**Target band gap: candidates from crystals of space group P4/mmm that contain iodine**

Which of these 11 crystals of space group P4/mmm that contain iodine comes to a band gap of 3.003 eV within 0.100 eV? Candidates are taken one at a time, with HSE06@PBE calculations in GPAW. The geometries used here come from an earlier relaxation with PBEsol.

The mean atomic mass is available for all the candidates, as follows.

<table>
<tr><th>candidate</th><th>mean atomic mass (u)</th></tr>
<tr><td>Cs3LiIBrCl2</td><td>85.4</td></tr>
<tr><td>RbTlPb2I6</td><td>146.6</td></tr>
<tr><td>CaLi4Se2I2</td><td>53.3</td></tr>
<tr><td>RbPbI2Br</td><td>125.3</td></tr>
<tr><td>K4SrSe2I2</td><td>72.9</td></tr>
<tr><td>LuBi2IO4</td><td>98.0</td></tr>
<tr><td>Cs2LiBiI6</td><td>124.3</td></tr>
<tr><td>Na2HI</td><td>43.5</td></tr>
<tr><td>YBi2IO4</td><td>87.2</td></tr>
<tr><td>NaLiICl</td><td>48.1</td></tr>
<tr><td>Cs3I2Br</td><td>122.1</td></tr>
</table>

Among crystals of space group P4/mmm that contain iodine, a higher mean atomic mass has mostly gone with a smaller band gap in earlier results. The search uses this as a guide.

We begin with Cs2LiBiI6. Its band gap is calculated as 0.870 eV. Since that is too low, K4SrSe2I2 is run next for its lower mean atomic mass (72.9 u). It gives 2.715 eV. The last two results, joined by a straight line, point to a mean atomic mass of about 64.9 u. Running CaLi4Se2I2 (53.3 u), the nearest remaining, gives 3.598 eV. Left the search there after three runs. On present results and the search rule, the wanted mean atomic mass lies between 53.3 u and 72.9 u, but no candidate left untried comes within those bounds. The nearest miss was K4SrSe2I2 at 2.715 eV.